### Identifying a crystal of specified band gap among crystals of three elements

Which of 11 crystals of three elements has a band gap of 0.408 eV, to within 0.100 eV? To answer this, candidates are calculated one after another with PW91 in ABINIT. Structural relaxation was carried out beforehand with a different method, PBEsol. The mean atomic mass of each candidate is already known and is listed below.

| candidate | structure | mean atomic mass (u) |
|---|---|---|
| GaAlP2 | R3m | 40 |
| GaIn2As3 | I-4m2 | 87 |
| YGaN2 | P-4m2 | 47 |
| InAlN2 | R3m | 42 |
| ZrTiSi2 | Pmmn | 49 |
| Si3GeC2 | P3m1 | 30 |
| ScIn2N3 | P3m1 | 53 |
| NaAuSe | P4/nmm | 100 |
| ZrHfSi2 | Pmmn | 81 |
| CsPbF3 | cubic perovskite | 79 |
| SiCO4 | F-43m | 17 |

Earlier results for crystals of three elements show that those with a higher mean atomic mass mostly have a smaller band gap. This guides the choice of candidates. For InAlN2, the first candidate, the band gap comes out as 0.913 eV. The value is above the target. A higher mean atomic mass is therefore sought, and ZrTiSi2 (49 u) is calculated next, giving 0.000 eV. A linear estimate from the last two results places the target near a mean atomic mass of 46 u. The nearest remaining candidate is YGaN2, with 47 u, which yields 0.478 eV. Accordingly, this is the crystal sought, and the search is concluded.